At which biaxial strain in the (110) plane does CdSe (zinc blende) reach a density of 5.599 g/cm³, within 0.008 g/cm³? We answer this with bond-order calculations in LAMMPS 22 Jul 2025. The available settings are 0, +0.8, +1.6 and +2.4 %, and runs are limited to these.

A first run at +1.6 % returns 5.653 g/cm³.
Next comes +2.4 %, chosen because stretching a crystal usually lowers its density and the value so far is too high. This run gives 5.599 g/cm³.
That is close enough to the target of 5.599 g/cm³, and the search stops here.